### Which of the films with (111) faces has the required surface energy

Exercise: which of 13 films with (111) faces has a surface energy of 0.58 J/m², within 0.08 J/m²? The surface energy is calculated one candidate at a time with EAM in LAMMPS 22 Jul 2025. From earlier calculations, the candidates have the following mean nearest-neighbour distance:

```
candidate   crystal structure    film  mean nearest-neighbour distance (Å)
Co3Au(111)         Cu3Au type   6.3 Å                                2.559
Ag3Au(111)         Cu3Au type   9.6 Å                                2.811
Pt(111)                   fcc   6.9 Å                                2.695
Ag(111)                   fcc  18.7 Å                                2.879
NiCu3(111)         Cu3Au type   8.2 Å                                2.518
AuPt3(111)         Cu3Au type  11.6 Å                                2.719
Au(111)                   fcc  14.1 Å                                2.829
Fe3Ni(111)         Cu3Au type   6.0 Å                                2.446
Fe(111)                   bcc   5.6 Å                                2.441
Al3Ni(111)         Cu3Au type  13.3 Å                                2.638
Ru(111)                   fcc  17.6 Å                                2.714
Au3Pt(111)         Cu3Au type   9.3 Å                                2.751
Ta(111)                   bcc  10.5 Å                                2.736
```

Among films with (111) faces, a larger mean nearest-neighbour distance mostly goes with a lower surface energy, according to earlier results. The search uses this rule.

We begin with Fe3Ni(111) and obtain 1.62 J/m². This result is too high. A crystal with a larger mean nearest-neighbour distance is tried next. That is Pt(111), with a mean nearest-neighbour distance of 2.695 Å. It gives 1.45 J/m². The value exceeds the target, so the choice moves to a larger mean nearest-neighbour distance. Ag(111) (2.879 Å) gives 0.62 J/m². The result meets the target of 0.58 J/m², so this is the crystal that was looked for.